Tuning the density of Ag (hcp) by pressure

The question addressed here is what pressure gives Ag (hcp) a density of 10.77 g/cm³, allowing a deviation of 0.02 g/cm³. It is answered by calculations with r2SCAN in the unnamed plane-wave code. Results can be obtained at 0, 1.5, 3 and 4.5 GPa, but not at intermediate or further settings.

Starting at 0 GPa, the calculation returns 10.36 g/cm³. The result up to this point is too low. Given that pressure raises the density, the setting 1.5 GPa is taken next, and it gives 10.50 g/cm³. From a linear estimate based on the last two runs, about 4.4 GPa is expected to give the target. The calculation is therefore run at 4.5 GPa and returns 10.77 g/cm³. This result is close enough to the target, within the stated tolerance, and the search ends at this point.